The aim is to find the pressure that gives HfNiSi2 (Pmma) a mean nearest-neighbour distance of 2.4055 Å, within 0.0020 Å. This is worked out with a series of calculations using PET-MAD-S 1.6 in UPET. The choice is limited to the settings that can actually be calculated, namely 0, 3, 6 and 12 GPa.

A first calculation at 0 GPa yields 2.4352 Å. The value so far is too high. Since pressure usually brings the atoms closer together, the next setting to try is 3 GPa, which gives 2.4259 Å. On a straight line through the last two points, the target sits at about 9.6 GPa. The closest setting available is 12 GPa, with a result of 2.4052 Å. With this result inside the tolerance, the search is complete after three runs.